Finding the share of Se replaced by S that gives AlAgSe2 (I-42d) a chosen volume per atom

In this part I wanted to find out at which share of Se replaced by S the volume per atom of AlAgSe2 (I-42d) reaches 20.66 Å³, within 0.20 Å³. To answer this I ran calculations with PBEsol in VASP 6.6.1. The settings available to me were 0, 25, 50, 75 and 100 %, and no others.

For a starting point I chose 75 %. This gave 21.45 Å³. Since the result was too high and a single run did not show the direction, I ran a second calculation at 25 %, which gave 23.07 Å³. Using the last two runs for a linear estimate, I expected the target at roughly 99 %. At 100 %, the closest setting I had, the result was 20.67 Å³. The result is within the tolerance, which ended the search after three runs.